Finding a crystal with the right density among crystals of two elements

We want to find, among 12 crystals of two elements, a crystal with a density of 3.83 g/cm³, allowing 0.20 g/cm³ either way. The density is calculated for one candidate after another with PBE in VASP. Here is the mean atomic mass of each candidate, known before the search begins.

```
candidate         mean atomic mass (u)
Li3H2 (I4/mmm)                    4.57
RbTl (rock salt)                144.92
BP (WC type)                     20.89
Fe3Cl (Fm-3m)                    50.75
PbO2 (P4_2/nmc)                  79.73
Be3Al5 (P4/mmm)                  20.24
BaY (Cmcm)                      113.12
CaSc2 (rutile)                   43.33
Si4Ge (I4/mmm)                   36.99
BeS (P4mm)                       20.54
CdS4 (P-3m1)                     48.13
RuSi6 (Pm)                       38.51
```

A useful pattern from earlier results: among crystals of two elements, a higher mean atomic mass mostly comes with a higher density. We will use this as a guide.

First up is RbTl, for which we obtain 4.24 g/cm³. The result is above the target. Following the rule of thumb, we move to a lower mean atomic mass and choose BaY (113.12 u), which gives 4.34 g/cm³. The result for BaY moved away from the target, against the rule of thumb. So the mean atomic mass is not all that counts, and we go on with the search. To bring the value down toward the target, we try PbO2, with a lower mean atomic mass of 79.73 u. The result is 9.66 g/cm³. For PbO2 the value went the wrong way, which the rule of thumb did not predict. This shows the mean atomic mass is only part of the story, and the search continues. To bring the value down toward the target, we try Li3H2, with a lower mean atomic mass of 4.57 u. The result is 0.77 g/cm³. A linear estimate from the last two results suggests a mean atomic mass of about 30.44 u. Among the crystals still left, Si4Ge is nearest, at 36.99 u. Its result is 3.94 g/cm³. We are now close enough to the target of 3.83 g/cm³, and this crystal is the one we wanted.